**Selection of a candidate from crystals that contain oxygen on the basis of mean nearest-neighbour distance**

This section describes a search among 8 crystals that contain oxygen for a mean nearest-neighbour distance of 2.032 Å (tolerance 0.008 Å). Candidates were calculated sequentially with SevenNet-l3i5+D3(BJ) in SevenNet 0.13.0.

The candidates and their known mean atomic mass are as follows.

| candidate | structure | mean atomic mass (u) |
|---|---|---|
| RbHf2AlO6 | P4/mmm | 56.5 |
| Al2O3 | R3m | 20.4 |
| KZr2AlO6 | Pmmm | 34.5 |
| HfIn2SiO7 | Cm | 49.8 |
| SiGeO4 | P-6m2 | 27.5 |
| ZrAl2PbO6 | R32 | 44.8 |
| NbAlO4 | P-4m2 | 30.6 |
| BaTiSnPbO6 | P4/nmm | 60.7 |

Previous results for crystals that contain oxygen show a general tendency for the mean nearest-neighbour distance to be larger when the mean atomic mass is higher, and candidates were chosen with this in mind.

The first candidate is Al2O3, for which the mean nearest-neighbour distance comes out at 1.872 Å. Being below the target, this result points to a higher mean atomic mass. KZr2AlO6, with 34.5 u, was therefore calculated next and gives 2.035 Å. The search thus ends with this crystal, whose value agrees with the target of 2.032 Å within the tolerance.